The task in this entry is to find the share of Hf replaced by Zr at which the density of Hf3CN2 (P2_1/m) comes to 8.2 g/cm³, with a tolerance of 0.3 g/cm³. I use r2SCAN in VASP. I can only run calculations at the following settings: 0, 33.3, 50, 83.3 and 100 %.

The run at 0 % comes first and gives 13.5 g/cm³. I began at an extreme setting, and the value came out too high. That leaves the settings on a single side, and of these I take 33.3 % next. The result is 11.2 g/cm³. A straight line through the last two runs reaches the target at about 77 %. The nearest setting available is 83.3 %, which gives 8.0 g/cm³. With this value inside the tolerance, the search is complete after three runs.